# Selecting from crystals that contain nickel a crystal with a wanted Debye temperature

Among 15 crystals that contain nickel, we seek a Debye temperature of 679 K, within 10 K. Each trial is one rigid-ion Morse calculation in LAMMPS.

Below, volume per atom for each candidate, taken from earlier calculations.

\begin{tabular}{lr}
\hline
candidate & volume per atom (Å³) \\
\hline
Mg2NiO3 (Immm) & 9.413 \\
TiMnNiO4 (Imma) & 11.143 \\
TiZnNi3SiO8 (R3m) & 10.037 \\
Mn2NiO3 (P-3m1) & 10.312 \\
Mg4NiO5 (C2/m) & 9.459 \\
ZnNiO2 (Cm) & 11.767 \\
ZnNi3O4 (Pm-3m) & 9.159 \\
Ti2MnNi3O8 (R-3m) & 10.848 \\
Mg4ZnNi3O8 (P-6m2) & 11.096 \\
ZnNi3O4 (R-3m) & 9.159 \\
TiZn3NiSiO8 (R3m) & 9.997 \\
ZrTiNi2O6 (R3) & 11.046 \\
ZrNiO3 (R-3) & 11.750 \\
Ca6Ti2CoNiO12 (R32) & 12.152 \\
MgNi3O4 (Pm-3m) & 9.273 \\
\hline
\end{tabular}

For crystals that contain nickel, earlier results show that those with a larger volume per atom mostly have a lower Debye temperature, so the choice follows volume per atom.

1. Candidate 1 is ZrNiO3, which gives 499 K.
2. The result is below the target, so we move to a smaller volume per atom and take TiZn3NiSiO8, at 9.997 Å³. Result: 610 K.
3. Too low, so the next pick has a smaller volume per atom: MgNi3O4, 9.273 Å³, giving 684 K.

This is the crystal sought, found after three runs.